Calculations with SevenNet-0 in SevenNet 0.13.0 determine the biaxial strain in the (001) plane that brings the volume per atom of HfO2 (Pca2_1) to 10.996 Å³ within 0.030 Å³. Calculations can be run at -2, -1, 0, +1 and +2 % and at no other settings.

At 0 % the value is 11.237 Å³. The result is too high, and stretching a crystal usually gives it more volume. The search therefore continues with -2 %, giving 10.940 Å³.

The target lies between the results at -2 % and 0 %, so next -1 %: 11.087 Å³. The target 10.996 Å³ lies between the results for -2 % and -1 %, yet both miss the tolerance. The nearest is -2 %, at 10.940 Å³. Interpolating linearly gives roughly -1.6 %.